Of 10 films with (110) faces that contain silicon, one is sought whose work function comes to 4.0 eV, within 0.1 eV. Each candidate is calculated in turn with PBEsol in GPAW.

Earlier calculations give the mean nearest-neighbour distance of each candidate:

| candidate | crystal structure | film | mean nearest-neighbour distance (Å) |
|---|---|---|---|
| MoSiGe(110) | C2/m | 6.0 Å | 2.54 |
| NbFeCoSi(110) | F-43m | 6.2 Å | 2.43 |
| TiCoSi(110) | – | 8 Å, Ti at the surface | 2.30 |
| CrCo2Si(110) | Heusler | 3.9 Å | 2.34 |
| TiVSi4(110) | F222 | 4.0 Å | 2.49 |
| W3Mo2Si10(110) | – | 11 Å, Mo at the surface | 2.54 |
| BaCaSi4(110) | C222_1 | 19.5 Å | 2.63 |
| Si2Sn(110) | I4/mmm | 7.1 Å | 2.62 |
| CoNiSiGe(110) | Pmm2 | 8.9 Å | 2.32 |
| CoSi(110) | CsCl type | 9.7 Å | 2.33 |

The search is guided by a trend seen in earlier results for films with (110) faces that contain silicon: where the mean nearest-neighbour distance is larger, the work function is mostly smaller. The search starts with CoSi(110), which gives 4.9 eV. This is too high, so the next candidate has a larger mean nearest-neighbour distance: TiVSi4(110), at 2.49 Å. It gives 4.0 eV. The result lies within the tolerance, so this crystal is the one sought. The search took two runs.